Among 12 crystals of space group R3m that contain antimony I want to find one with a net spin moment per atom of 1.18 μB, within 0.03 μB. The net spin moment per atom is computed with PBE in VASP 6.6.1 for one candidate after another.

Earlier calculations give me the mean nearest-neighbour distance for each candidate, as follows.

```
candidate	mean nearest-neighbour distance (Å)
Mn2NiCuSb2	2.5705
Mn2SbAsO6	1.9260
Mn2CoAuSb2	2.5414
Mn2FeCuSb2	2.5355
Mn2CoAgSb2	2.5379
Fe2SbAsO6	1.8919
Mn2CoCuSb2	2.5257
Fe3SbO7	1.9056
Mn2CoNiSb2	2.5250
InFeCo4NiSb	2.5345
Mn2NiAuSb2	2.5925
FeSbO3	1.9499
```

Earlier results tell me that, for crystals of space group R3m that contain antimony, the net spin moment per atom mostly follows the mean nearest-neighbour distance. This guides which candidate I try next. My first choice is Fe2SbAsO6, with a result of 0.99 μB. The result is too low. The next candidate should have a larger mean nearest-neighbour distance, so I take FeSbO3, with 1.9499 Å, and obtain 0.00 μB. The rule of thumb does not hold for FeSbO3, whose result moved away from the target. Evidently the mean nearest-neighbour distance is not everything. The search goes on. Since the value lies below the target, I choose a crystal with a larger mean nearest-neighbour distance. This is Mn2NiAuSb2 (2.5925 Å), which gives 1.49 μB. A straight line through the last two results puts the target at a mean nearest-neighbour distance of about 2.4588 Å. Of the crystals left, Mn2CoNiSb2 comes nearest, at 2.5250 Å, and it gives 1.17 μB. This is near enough to 1.18 μB, and I take this crystal as the one sought.